The lattice parameter b of Co3RuSi8 (C2/m) should come to 3.764 Å, within 0.006 Å. Runs with PBE in VASP search for the pressure that gives it. Runs are possible only at 0, 5, 10 and 20 GPa.

Starting at 0 GPa gives 3.803 Å. Pressure usually shortens the lattice parameters. With the current value too high, the next setting is 5 GPa, which yields 3.767 Å. This is within tolerance of the target, so the search ends.